A target formation energy among crystals that contain cadmium

Among 14 crystals that contain cadmium, a crystal with a formation energy of -2.1246 eV/atom within 0.0800 eV/atom is sought. The formation energy is calculated for one candidate at a time, with PBEsol in VASP.

For every candidate, the mean atomic mass is available in advance, as listed here.

| candidate | structure | mean atomic mass (u) |
|---|---|---|
| YCdPb | half-Heusler | 136.17 |
| Cd2Hg2TeSe3 | Pm | 123.81 |
| ScAl3Cd2O8 | R-3m | 34.19 |
| Cd12TeSe2S9 | P31m | 80.13 |
| Cd3Se2S | Cm | 87.87 |
| ZnCd3Se4 | Pmc2_1 | 89.81 |
| CdAg5Sn2 | Pmm2 | 111.15 |
| MgZn3CdTe5 | R3m | 97.09 |
| ZnCd2SeS2 | I-4m2 | 72.22 |
| CdPbTe2 | Pmn2_1 | 143.70 |
| Mg3Cd3Te5Se | P3m1 | 93.93 |
| ScAlCd4O7 | P6_3/mmc | 48.74 |
| CaCdO2 | P4/mmm | 46.12 |
| ZnCdSeS | Pmc2_1 | 72.21 |

Among crystals that contain cadmium, a higher mean atomic mass has mostly gone with a higher formation energy in earlier results. The choice of candidate is guided by this.

1. The search starts with Cd3Se2S, which gives -0.5741 eV/atom.
2. A lower mean atomic mass is sought because the last value is too high. The candidate ScAl3Cd2O8 (34.19 u) is taken and gives -2.6202 eV/atom.
3. The last two results, joined by a straight line, point to a mean atomic mass of about 47.19 u. The candidate CaCdO2, with 46.12 u, lies closest and gives -2.0929 eV/atom.

The crystal sought is thereby found, and no further candidates are examined.